The exercise asked at which pressure the elastic constant C11 of ZnO (zinc blende) reached 192 GPa, within 2 GPa. Calculations with PBEsol in Quantum ESPRESSO were used to answer it. The available settings were 0, 3, 6, 9 and 12 GPa, and no calculations were made between or beyond them.

At 0 GPa, the first calculation gave 172 GPa. With the first run at the end of the available range and its result too low, every remaining candidate lay on one side. We took 3 GPa next and obtained 183 GPa. The linear estimate from the last two runs was about 5.5 GPa. The closest setting available was 6 GPa, and it gave 193 GPa. The value was within the tolerance of the target, which ended the search.